We look for the pressure that brings the mean nearest-neighbour distance of Au (fcc) to 2.878 Å (tolerance 0.001 Å), calculating with PBEsol in VASP. Only a fixed set of settings can be run here: 0, 1.5, 3, 4.5 and 6 GPa.

The first run, at 0 GPa, gives 2.886 Å. So far the result is too high. We know that pressure usually brings the atoms closer together. That points to 3 GPa, which gives 2.871 Å. A linear estimate from the last two points puts the target near 1.6 GPa. We run the closest available setting, 1.5 GPa, and get 2.878 Å. That matches 2.878 Å within the tolerance, so no more runs are needed.